## Search over pressure for a specified volume per atom of Al (fcc)

This memo sets out a search for the pressure giving Al (fcc) a volume per atom of 16.02 Å³ within 0.06 Å³, using rSCAN calculations in GPAW. For this study, calculations are possible at 0, 3, 6 and 9 GPa and at no other setting.

The initial run was made at 9 GPa and gave 14.72 Å³. With the current result too low, the search moves to 3 GPa, because pressure lowers the volume per atom. The new value is 15.51 Å³. Drawing a straight line through the two most recent results puts the target near -0.9 GPa. At 0 GPa, the closest available setting, the result is 16.00 Å³. This is within tolerance of the target, so the search ends after three runs.